Finding the share of Se replaced by S that gives CdSe (zinc blende) a chosen transverse speed of sound

The transverse speed of sound of CdSe (zinc blende) is to reach 1.866 km/s within 0.020 km/s. The share of Se replaced by S needed is found by calculations with PBEsol in Quantum ESPRESSO. Only the settings 0, 25, 50, 75 and 100 % are available for runs.

At 25 %: 1.700 km/s. Too low. One run does not show which way to go, so a second run at 50 %: 1.760 km/s. A straight line through the last two runs reaches the target at about 94 %. The nearest available setting, 100 %, gives 1.904 km/s. The runs at 50 % and 100 % bracket the target. Next, 75 % between them, giving 1.825 km/s. The available settings cannot reach 1.866 km/s within tolerance. It falls between the results for the neighbours 75 % and 100 %, of which 100 % is nearer at 1.904 km/s. Linear interpolation suggests a setting of about 88 %.